# Screening of crystals with the wurtzite structure for a given volume per atom

Objective: a volume per atom of 10.9 Å³ ± 0.7 Å³ among 9 crystals with the wurtzite structure. Method: TASK in GPAW 26.7.0, one candidate per run. The mean atomic mass is already known for all candidates and is listed as follows.

```
candidate  mean atomic mass (u)
CdS                        72.2
SiC                        20.0
InAs                       94.9
GaP                        50.3
AlN                        20.5
GaN                        41.9
ZnS                        48.7
ZnO                        40.7
GaAs                       72.3
```

Earlier results for crystals with the wurtzite structure show that those with a higher mean atomic mass mostly have a larger volume per atom. This guides the choice of candidates.

The first candidate is ZnS. Its volume per atom comes out as 21.2 Å³. The value exceeds the target. Next is SiC, which has a lower mean atomic mass (20.0 u). Result: 10.7 Å³. This is the crystal that was looked for, and the search ends.